Using CP2K with PBE, the minimum direct gap was computed candidate by candidate to find which of 11 crystals of space group Cc comes to 1.90 eV within 0.07 eV. Earlier calculations provide the formation energy of each candidate, as given in the table below.

```
candidate  formation energy (eV/atom)
GaInTe3                         −0.42
ZrSi2N4                         −1.10
NbBiO5                          −1.58
YMg2PO6                         −2.43
In2PbO4                         −1.25
Zn4SnS6                         −0.54
TiSiN2O                         −1.70
ZnSnAsP                         −0.19
Ga2S3                           −0.70
BiPO5                           −1.36
NbVO5                           −2.40
```

Earlier results for crystals of space group Cc show that those with a higher formation energy mostly have a smaller minimum direct gap. This trend guided the choice of candidates.

To begin, NbVO5 is taken, giving a minimum direct gap of 2.14 eV.

The value lies above the target. The search therefore moves to TiSiN2O, whose formation energy of −1.70 eV/atom is higher, and obtains 2.37 eV.

Against the expectation from the formation energy, TiSiN2O moves the result away from the target, showing that other factors matter as well. As the value is above the target, BiPO5 is chosen next for its higher formation energy of −1.36 eV/atom, and it gives 2.07 eV.

Next, ZrSi2N4 is chosen, since its formation energy of −1.10 eV/atom lies nearest to −1.17 eV/atom, where a straight line through the last two results meets the target. It gives 1.91 eV.

The search thus ends with this crystal, which meets the target within the tolerance.